Mean nearest-neighbour distance of TaAl3 (I4/mmm) and the biaxial strain in the (001) plane required for a given value

Which biaxial strain in the (001) plane gives TaAl3 (I4/mmm) a mean nearest-neighbour distance of 2.697 Å, to a tolerance of 0.004 Å? Runs with MACE-MPA-0 in MACE 0.3.16 settle the question. The available runs are limited to the settings -1, 0, +1 and +2 %.

Starting at 0 %, one obtains 2.672 Å. It is known that stretching a crystal usually moves its atoms apart. With the current value too low, the appropriate next setting is therefore +1 %, giving 2.699 Å. That result lies within the tolerance, and the search is complete. Interpolated between the calculated points, a value of exactly 2.697 Å lies at about +0.93 %.